Matching a required formation energy among crystals of three elements

Of 12 crystals of three elements, one is sought whose formation energy comes to -2.4872 eV/atom, within 0.0500 eV/atom. Each candidate is calculated in turn with MACE-MPA-0 in MACE 0.3.16. Each candidate's mean nearest-neighbour distance, as found in earlier calculations, appears in the table below.

```
candidate          mean nearest-neighbour distance (Å)
TlAgSe2 (I-4m2)                                  2.789
HfAg5Sn2 (Pmm2)                                  2.974
BeCu3S4 (P-43m)                                  2.173
NiPd7B4 (Cm)                                     2.085
AlGa3Sb4 (Amm2)                                  2.684
Ti3NbSi8 (Pmm2)                                  2.504
Ti4NiCu5 (P4/mmm)                                2.593
Al3In5N8 (P3m1)                                  2.016
NiPdSi2 (P2_1/m)                                 2.344
TiSnO3 (R-3)                                     1.993
CrMoN2 (R-3m)                                    2.106
MgSeO (R3m)                                      2.194
```

Among crystals of three elements, a larger mean nearest-neighbour distance has mostly gone with a higher formation energy in earlier results, and the search uses this as a guide.

The search starts with NiPdSi2, which gives -0.5183 eV/atom.

The value is too high. With a smaller mean nearest-neighbour distance of 1.993 Å, TiSnO3 is next and gives -2.5099 eV/atom.

This is the crystal that was looked for, and the search stops here.